**Finding the biaxial strain in the (001) plane that gives SiO2 (rutile) the wanted volume per atom**

To find the biaxial strain in the (001) plane that brings the volume per atom of SiO2 (rutile) to 7.81 Å³, within a tolerance of 0.02 Å³, a sequence of PBE calculations was run with the unnamed plane-wave code. Because runs can be performed only at -2, -1, 0, +1 and +2 %, the discussion that follows is confined to these settings.

The opening run is made at 0 % and returns 8.05 Å³. The result so far was too high, and since stretching a crystal usually gives it more volume, the next run used −1 %, which gave 7.93 Å³.

On a linear estimate the target lies at about −2.0 %, and at −2 %, the nearest setting available, one obtains 7.81 Å³. This value is within the tolerance of the target, so no further runs were needed, and the search was complete after three runs.